The aim is to find, among 10 crystals of space group R32, one whose band gap is 3.0 eV within 0.1 eV. Candidates are done one at a time, with PBEsol in GPAW. The crystal structures used here were relaxed beforehand with PBE. The mean atomic mass of each candidate is already known:

```
candidate   mean atomic mass (u)
KCuBi2O6                    61.7
SrZrAl2O6                   32.9
BaZrAl2O6                   37.9
Ca2SiCO6                    21.6
CsBe2BO3F2                  27.5
BaHfAl2O6                   46.6
Zn5Pb                       89.0
Ag3Au2Bi                   154.4
CdSnO3                      55.8
SrAl2SnO6                   35.6
```

In crystals of space group R32, mean atomic mass and band gap mostly move in opposite directions, according to earlier results. So a higher mean atomic mass points to a smaller band gap. This guides the choice.

First comes CdSnO3, with a band gap of 0.3 eV. Since this falls short of the target, the search moves to a lower mean atomic mass. Ca2SiCO6 has 21.6 u and gives 3.7 eV. A straight line through the last two results puts the target at a mean atomic mass of about 28.6 u. Of the candidates left, CsBe2BO3F2 is closest, at 27.5 u. It gives 5.8 eV. The result for CsBe2BO3F2 moved away from the target, against the rule of thumb. So the mean atomic mass is not all that counts. The search goes on. To lower the result, BaHfAl2O6 is tried, with a higher mean atomic mass of 46.6 u. It gives 3.1 eV. This is the crystal that was sought. The search ends.